The search covers 11 crystals with the zinc-blende structure and seeks a cohesive energy of 4.049 eV/atom, within 0.080 eV/atom. Each step is one AFQMC calculation in the unnamed code.

The mean atomic mass of each candidate is already known:

| candidate | mean atomic mass (u) |
|---|---|
| GeC | 42.32 |
| BeO | 12.51 |
| GaP | 50.35 |
| MgSe | 51.64 |
| MgO | 20.15 |
| ZnTe | 96.49 |
| BeSe | 43.99 |
| BeTe | 68.31 |
| BAs | 42.87 |
| InP | 72.90 |
| GaAs | 72.32 |

Earlier results for crystals with the zinc-blende structure show that those with a higher mean atomic mass mostly have a lower cohesive energy. This guides the choice.

MgO is calculated first and gives 5.026 eV/atom. The value exceeds the target, so the choice moves to a higher mean atomic mass. BAs (42.87 u) gives 4.626 eV/atom. By a straight line through the last two points, the target lies near a mean atomic mass of 75.64 u. InP, with 72.90 u, comes closest and gives 3.390 eV/atom. A linear estimate puts the target at a mean atomic mass of about 56.89 u. MgSe, at 51.64 u, is the nearest remaining candidate and gives 3.585 eV/atom. The result is below the target. A lower mean atomic mass is needed, so BeSe (43.99 u) comes next and gives 4.085 eV/atom. That is the crystal we were looking for, found after five runs.